### The biaxial strain in the (001) plane that gives EuH2 (Pnma) a chosen strain normal to the plane

At what biaxial strain in the (001) plane does EuH2 (Pnma) have a strain normal to the plane of 1.32 %, within 0.10 %? SevenNet-l3i5+D3(BJ) runs in SevenNet 0.13.0 are used to find out. The available settings are -1.5, -0.75, +0.75 and +1.5 %, and nothing in between can be run.

A first calculation at +0.75 % returns −0.67 %. Current value: too low. It is known that a crystal that is stretched in a plane usually gets thinner across it. Accordingly, −1.5 % comes next and gives 1.37 %. This lies within the tolerance. Done in two runs. For exactly 1.32 %, interpolation between runs gives about −1.445 %.